### SrPbCl4 (R-3m): finding the strain along [11-20] under uniaxial stress that gives the wanted minimum direct gap

I want to know at which strain along [11-20] under uniaxial stress the minimum direct gap of SrPbCl4 (R-3m) reaches 4.119 eV, within 0.008 eV. I answer this with WC calculations in FLEUR. The crystal structures were relaxed beforehand with PBE, not with the method used here. The available runs cover 0, +1.5, +3 and +4.5 % and nothing in between.

At 0 % the result is 4.048 eV.
My first run used a setting at one end of the available range, and the value came out too low. That left only the settings on one side. I ran +3 % next, and it gave 4.135 eV.
The target lies between the results at 0 % and +3 %, so I run +1.5 %, between them. It gives 4.094 eV.
Neither +1.5 % nor +3 % gives a result within the tolerance, although these neighbouring settings bracket the target of 4.119 eV. +3 % is the closer of the two, with 4.135 eV. If the value changes linearly between them, the target lies at about +2.4 %.